The biaxial strain in the (001) plane at which the mean nearest-neighbour distance of ZrHfO4 (Pc) reaches 2.060 Å within 0.001 Å is sought. It is determined by PET-OMAD-S calculations with UPET. Results can be obtained at -2.4, -1.6, -0.8 and 0 % and at no intermediate or additional settings.

Starting at -2.4 %, the result is 2.041 Å. It is known that stretching a crystal usually moves its atoms apart. With the current value too low, -0.8 % was therefore chosen next, and 2.053 Å was obtained. From a straight line through the last two results, the target is expected at about +0.13 %. The run at 0 %, the nearest possible, gives 2.060 Å. The target of 2.060 Å is thus met within the tolerance, and the search is concluded after three runs.